**Screening crystals that contain niobium for a target density of states near the Fermi level**

Using CP2K 2026.2 with PBE, 12 crystals that contain niobium are screened one at a time for a density of states near the Fermi level of 1.162 states/eV per atom, within 0.030 states/eV per atom.

Below are the candidates with their mean nearest-neighbour distance, obtained in earlier calculations.

| candidate | structure | mean nearest-neighbour distance (Å) |
|---|---|---|
| NbGaNi2 | P4/mmm | 2.5589 |
| HfTiNbN3 | Imm2 | 2.1694 |
| TiTa2NbC4 | Cmmm | 2.2076 |
| Zr3Nb2C5 | I4/mmm | 2.2766 |
| Zr2TiNbSi4 | Pmm2 | 2.6821 |
| Zr2NbV2Re | C2/m | 2.7847 |
| TaNb2CN2 | Immm | 2.1849 |
| MgNb | CsCl type | 2.9177 |
| NbWCN | P4/mmm | 2.1851 |
| NbAs | rock salt | 2.6461 |
| NbWSiC | P4/mmm | 2.3840 |
| TiNbAlC | P-3m1 | 2.3315 |

Guided by earlier results for crystals that contain niobium, where a larger mean nearest-neighbour distance mostly came with a higher density of states near the Fermi level, the search picks candidates accordingly.

Zr3Nb2C5 was calculated first and gives 0.301 states/eV per atom.

Since the result falls short, Zr2NbV2Re is chosen for its larger mean nearest-neighbour distance of 2.7847 Å. Result: 1.157 states/eV per atom.

That matches the target of 1.162 states/eV per atom, and the search ends after two runs.